The strain along [100] under uniaxial stress is sought at which the density of VNi2 (Immm) comes to 8.411 g/cm³, to within 0.005 g/cm³. Runs use PET-OMAD-S with UPET 0.3.1. The answer is limited to the computed settings, which are 0, +1.5, +3 and +4.5 %.

Starting at +1.5 %, the run gives 8.442 g/cm³. The last result is too high. As stretching a crystal usually lowers its density, the next candidate is +4.5 %, whose run gives 8.382 g/cm³. A straight line through the last two runs reaches the target at about +3.1 %. The nearest available setting, +3 %, gives 8.408 g/cm³. This value is close enough to 8.411 g/cm³, so no further runs are needed. Total: three runs.